Goal: pick, from 12 crystals of space group Cm, a crystal with a Young's modulus of 63.44 GPa within 6.00 GPa. The Young's modulus comes from PET-OMat-S runs in UPET 0.3.1, one candidate at a time.

We already know the mean nearest-neighbour distance of each candidate from earlier calculations, listed here.

```
candidate	mean nearest-neighbour distance (Å)
Cu3AgPt	2.57
Ge2SnTe2Se	2.80
Zn2Pb3Se2S3	2.51
Cd4TeSeS2	2.63
Au4AsP5	2.30
SiGe	2.40
AlIn2SbAs2	2.59
CdAg2SnTe3S	2.64
Al6SbAs5	2.50
Cd4Te2SeS	2.70
Ti4Ni2WMoSi8	2.39
Al2Ga2PN3	2.00
```

Earlier results show a trend within crystals of space group Cm. A larger mean nearest-neighbour distance mostly comes with a lower Young's modulus, which points to the next candidate.

The first candidate is Ti4Ni2WMoSi8, with a Young's modulus of 178.63 GPa. To bring the value down, we pick a crystal with a larger mean nearest-neighbour distance, Ge2SnTe2Se at 2.80 Å. It gives 40.16 GPa. The linear estimate from the last two results points to a mean nearest-neighbour distance near 2.73 Å. We take Cd4Te2SeS (2.70 Å), the nearest of those left, and get 38.54 GPa. Contrary to the guiding rule, Cd4Te2SeS lands further from the target. The mean nearest-neighbour distance does not decide the outcome alone, and we go on. To raise the value, we pick a crystal with a smaller mean nearest-neighbour distance, Cd4TeSeS2 at 2.63 Å. It gives 40.91 GPa. Below target. Next comes Cu3AgPt, with a smaller mean nearest-neighbour distance (2.57 Å), and the result is 96.36 GPa. A straight line through the last two results puts the target at a mean nearest-neighbour distance of about 2.61 Å. The closest remaining candidate is AlIn2SbAs2, at 2.59 Å, and it gives 65.79 GPa. This crystal meets the target of 63.44 GPa, so the search ends after six runs.